Which value of the biaxial strain in the (001) plane gives Cs2GeCl6 (Fm-3m) the wanted minimum direct gap

The aim was a minimum direct gap of 2.136 eV for Cs2GeCl6 (Fm-3m), within 0.006 eV, by varying the biaxial strain in the (001) plane. Calculations used PBE in FLEUR. The crystal structures had been relaxed beforehand with PBEsol. Only -2.25, -1.5, -0.75 and 0 % are available as settings for the runs.

At 0 %, the result is 2.221 eV. The result of the first run was too high. That run used a setting at the end of the range, so only one side was left to search. With -0.75 %, the value was 2.180 eV. A straight line through the last two runs reaches the target at about -1.55 %. The nearest available setting is -1.5 %, which gives 2.137 eV. This is within the tolerance, and the search ends.